Search among crystals that contain niobium for a given density

Among 8 crystals that contain niobium, the search looks for a density of 5.648 g/cm³, within 0.070 g/cm³. Each candidate is calculated in turn with PBE+D3(BJ) in VASP. The mean atomic mass of each candidate is already known:

```
candidate	structure	mean atomic mass (u)
NbPt2Se6	C2/m	106.32
TaNbW2S8	P1	74.83
HfNbTe2Se2	P3m1	114.09
NbAuSe2O7	Cmcm	50.89
TaNbH2Se6	R3	74.97
NbSbP2I2	P-6m2	88.40
NbWTeS3	P-6m2	83.42
NbO2	R3m	41.63
```

Earlier results show a pattern for crystals that contain niobium. Those with a higher mean atomic mass mostly also have a higher density, which guides the next pick.

TaNbW2S8 is run first and yields 6.970 g/cm³. Too high. Next comes NbO2, with a lower mean atomic mass of 41.63 u, giving 5.635 g/cm³. This is the crystal the search was for, and no further candidate is checked.